Task: find the shear strain between [001] and [110] at which the band gap of ZnTe (zinc blende) reaches 0.90 eV, within 0.01 eV. Calculations use LDA (VWN) in FLEUR. All structures were first relaxed with r2SCAN and then used as input. Runs can only be made at the following settings: 0, +1.5, +3 and +4.5 %.

Starting at 0 %, the result is 0.99 eV. Setting +1.5 % was chosen next. The first run, at the end of the available range, had given a value above the target, which leaves only settings on one side. The run with +1.5 % gives 0.95 eV. Fitting a straight line to the last two results puts the target near +3.4 %. A run at +3 %, the nearest available setting, yields 0.90 eV. The search ends at +3 %, where the value is 0.90 eV. Three runs were needed.